Which of 10 films that contain silicon has a work function of 4.33 eV? A deviation of up to 0.06 eV is accepted. The work function is computed with PBEsol in VASP, for one crystal after another.

The following table lists the mean nearest-neighbour distance of each candidate. These values come from earlier calculations.

```
candidate            crystal structure                    film  mean nearest-neighbour distance (Å)
HfNiSi2(100)                    Pmn2_1                   3.8 Å                                2.386
TiTaMoSi2Ge(100)                     –  8 Å, Ti at the surface                                2.612
TaSi2(001)                      I4/mmm                  12.2 Å                                2.577
SiC(11-20)                   NiAs type                   8.6 Å                                1.924
BaMgSi(100)                     P4/nmm                   6.9 Å                                2.906
WMoSi4(101)                     P4/mmm                  11.9 Å                                2.553
Hf2Ni3Pt3Si3Ge(110)                  –  7 Å, Hf at the surface                                2.349
TiSiGe(001)                       C2/c                   8.6 Å                                2.528
Si2C(10-10)                      P-3m1                  11.1 Å                                1.888
Si3C(11-20)                       P3m1                  10.1 Å                                1.997
```

Earlier results for films that contain silicon show that those with a larger mean nearest-neighbour distance mostly have a smaller work function. This guides the choice of candidates.

1. The search starts with BaMgSi(100). The result is 3.21 eV.
2. Since the value is too low, the next crystal needs a smaller mean nearest-neighbour distance. HfNiSi2(100) has a mean nearest-neighbour distance of 2.386 Å. Its calculated value is 4.48 eV.
3. Fitting a straight line to the last two results gives a mean nearest-neighbour distance of about 2.447 Å. Of the candidates left, TiSiGe(001) is closest, with 2.528 Å. It yields 3.89 eV.

The search ends without a match. The results so far and the search rule place the wanted mean nearest-neighbour distance between 2.386 Å and 2.528 Å. None of the untried candidates has a value in that range. The closest result was for HfNiSi2(100), with 4.48 eV.